Calculations with PBE, performed in VASP, are used to determine the biaxial strain in the (0001) plane at which Ti (hcp) attains a mean nearest-neighbour distance of 2.876 Å, to within 0.001 Å. The set of settings at which calculations were possible is limited to -1, -0.5, 0, +0.5 and +1 %.

The search begins at -1 %, where the value obtained is 2.879 Å.

A value that is too high at an extreme setting leaves only one direction open. Accordingly, -0.5 % was examined next, and it gave 2.876 Å. With this result inside the tolerance, the search is complete after two runs.